Selection of a crystal by volume per atom from crystals of space group P-43m that contain antimony

Which of 11 crystals of space group P-43m that contain antimony had a volume per atom of 35.27 Å³, to within 0.70 Å³, was determined by calculating one candidate at a time with PET-OMat-S in UPET 0.3.1.

The candidates and their known values of mean atomic mass were as follows.

| candidate | mean atomic mass (u) |
|---|---|
| B4SbP3 | 32 |
| Ga4SbP3 | 62 |
| Al4Sb3N | 61 |
| B4SbN3 | 26 |
| Ga4Sb3N | 82 |
| B4SbAs3 | 49 |
| Ga4Sb3P | 84 |
| AlGa3Sb4 | 90 |
| GaIn3Sb4 | 113 |
| In4SbAs3 | 101 |
| In4Sb3N | 105 |

Since earlier results for crystals of space group P-43m that contain antimony had mostly paired a higher mean atomic mass with a larger volume per atom, this relation was used to pick the next candidate.

1. The search started with In4SbAs3, for which the result was 31.35 Å³.
2. The value lay below the target. GaIn3Sb4, with a higher mean atomic mass of 113 u, was calculated next and gave 34.86 Å³.

With this result, the crystal that had been sought was found after two runs.